Finding the biaxial strain in its plane that gives TeI (single layer) a chosen ionisation energy

The question now is at which biaxial strain in its plane the ionisation energy of TeI (single layer) reaches 5.55 eV, to within 0.01 eV. I answer it with r2SCAN calculations in VASP 6.6.1. Before these calculations, the structures had been relaxed with another method, namely PBEsol. The runs I have available cover -1.5, -0.75, 0, +0.75 and +1.5 % and nothing in between.

The first run, at 0 %, gives 5.61 eV. Too high, then. I do not yet know which way to move, so I try +0.75 %, which gives 5.64 eV.

If the value changed linearly, the target would be reached at about −1.50 %. The closest available setting is −1.5 %. It gives 5.55 eV. This is close enough to the target of 5.55 eV, and the search ends after three runs.